**Picking a crystal by its ionisation energy from films that contain aluminium**

The goal is an ionisation energy of 4.760 eV, to within 0.040 eV, among 9 films that contain aluminium. Candidates are calculated one after another with PBEsol in GPAW 26.7.0. The candidates and their band gaps, as obtained in earlier calculations:

```
candidate         crystal structure                     film  band gap (eV)
Al2O3(010)                     Pbcn                    7.2 Å            2.4
AlCdAsSe(11-20)                 R3m                    6.2 Å            1.1
Al3SbAs2(100)                  Imm2                    8.3 Å            1.0
AlIn3As2P2(010)                  Cm                   10.4 Å            0.9
AlB2Sb2As(11-20)               P3m1                    3.8 Å            1.0
Al4As3P(010)                     Cm                    9.9 Å            1.5
ScAlN2(010)                    Pmmn                    8.7 Å            1.0
Al5InP6(010)                     Cm                   11.7 Å            1.1
Al7Sb2As5(110)                    –  14 Å, Sb at the surface            0.2
```

The band gap serves as a guide here, since earlier results for films that contain aluminium show that a larger band gap mostly comes with a higher ionisation energy.

Al5InP6(010) comes first and gives 5.673 eV.

The result is above the target. We move to a smaller band gap and take Al7Sb2As5(110) (0.2 eV), which gives 4.763 eV.

This is the crystal that was looked for. Total: two runs.